Finding the biaxial strain in the (11-20) plane for a set band gap in ZnCd5Te6 (P3m1)

At which biaxial strain in the (11-20) plane does the band gap of ZnCd5Te6 (P3m1) come to 0.41 eV, within 0.01 eV? Calculations with LDA in VASP 6.6.1 answer this. Only the settings 0, +0.75, +1.5 and +2.25 % are available for this search.

At +1.5 %, the first calculation gives 0.49 eV.

That exceeds the target. To learn which way to go, a second run at +2.25 % follows and returns 0.41 eV.

This meets the target of 0.41 eV within the tolerance, so no further run follows.